The task is to determine the biaxial strain in the (001) plane that brings the strain normal to the plane of MgAuSb (half-Heusler) to 1.429 % ± 0.300 %, by calculations with r2SCAN in VASP 6.6.1. Calculations are available only at -2, -1, +1 and +2 %.

At +1 %, the starting point, the result is -1.242 %. The current result is too low, and a crystal that is stretched in a plane usually gets thinner across it. This points to -1 % as the next setting. The run there gives 1.275 %. This is within the tolerance, and the search ends.